## The biaxial strain in the (0001) plane at which Si4SnC5 (P3m1) reaches a given volume per atom

The runs below search for the biaxial strain in the (0001) plane that gives Si4SnC5 (P3m1) a volume per atom of 11.798 Å³, allowing 0.020 Å³ either way. They were done with MACE-MPA-0 in MACE 0.3.16. Calculations exist at -0.75, 0, +0.75 and +1.5 %. Settings in between were not run.

The first run, at -0.75 %, gives 11.503 Å³.

The current value is too low, and stretching a crystal usually gives it more volume. The search therefore moves to 0 %, which gives 11.645 Å³.

The last two runs define a straight line that meets the target at about +0.81 %. The nearest setting available is +0.75 %, where the calculation gives 11.788 Å³.

The result is within the tolerance, so the search stops here.